We search 12 crystals of space group R3m for one with an effective hole mass of 0.646 mₑ, give or take 0.030 mₑ, running PBE in VASP 6.6.1 for one candidate at a time. The table lists the band gap of every candidate, taken from earlier calculations.

| candidate | band gap (eV) |
|---|---|
| GaInB2N4 | 0.64 |
| Mg2Zn5SeS6 | 1.71 |
| CsLiTa2O6 | 2.93 |
| AlGa3InP5 | 1.12 |
| Al4In3As3P4 | 0.77 |
| KGdSeO | 1.22 |
| Sc2ZnO4 | 2.80 |
| Mg4Te2SeS | 1.55 |
| Zn3Be2Te3Se2 | 0.81 |
| Al5Sb3As2 | 0.47 |
| ScAl2In2N5 | 1.05 |
| ScAuSeS | 0.77 |

Earlier results for crystals of space group R3m show that those with a larger band gap mostly have a larger effective hole mass. This guides the choice of candidates.

The calculation for Al5Sb3As2, our first pick, gives 0.199 mₑ. Too low. We pick KGdSeO with a larger band gap of 1.22 eV and obtain 0.466 mₑ. A straight line through the last two results puts the target at a band gap of about 1.73 eV. Of the candidates left, Mg2Zn5SeS6 comes nearest (1.71 eV) and gives 0.636 mₑ. This crystal fits 0.646 mₑ, so the search closes after three runs.